Which biaxial strain in the (111) plane brings the density of AlFe3 (Fm-3m) to 6.6 g/cm³? We accept anything within 0.1 g/cm³. To find out, we run PET-OMat-S in UPET 0.3.1. There are runs at -2, -1, 0, +1 and +2 %. Those are the only settings we can use.

We start at 0 %. The result is 6.9 g/cm³. The value came out too high. What we know is that stretching a crystal usually lowers its density. So +1 % is the sensible next step. It gives 6.8 g/cm³. Use the last two points for a linear estimate. That gives about +3.0 %. The available setting nearest to it is +2 %, with 6.6 g/cm³. That is close enough to the target. The search took three runs.